Matching a required Debye temperature within a set of crystals of four elements

Out of 11 crystals of four elements, the search looks for one with a Debye temperature of 559.9 K ± 20.0 K. Each candidate is calculated in turn with PET-OMAD-S in UPET 0.3.1.

Values of volume per atom from earlier calculations are available for all candidates and are shown here.

| candidate | volume per atom (Å³) |
|---|---|
| TiNbSi3Ge (C2) | 14.5 |
| AlGaInAs3 (P3m1) | 24.6 |
| ScAuTeS (Pmm2) | 22.0 |
| MgZn3Hg2Se6 (Cm) | 25.0 |
| LuScIn2N4 (Cm) | 12.3 |
| Y6ScGaN8 (P2/m) | 13.3 |
| YSc2In2N5 (Cmcm) | 12.4 |
| MgZnHgTe3 (P3m1) | 31.9 |
| Ga6Sb2AsP3 (C2) | 23.1 |
| Hf3Ti2SiC6 (P31m) | 13.1 |
| Si3Ge2PbC2 (Cmm2) | 16.9 |

Earlier results for crystals of four elements show that those with a larger volume per atom mostly have a lower Debye temperature. This guides the choice of the next candidate. The first candidate is AlGaInAs3, with a Debye temperature of 284.4 K. Since the result is below target, Y6ScGaN8 is chosen for its smaller volume per atom of 13.3 Å³. It gives 572.1 K. The result is close enough to 559.9 K, so this is the crystal that was looked for. The search took two runs.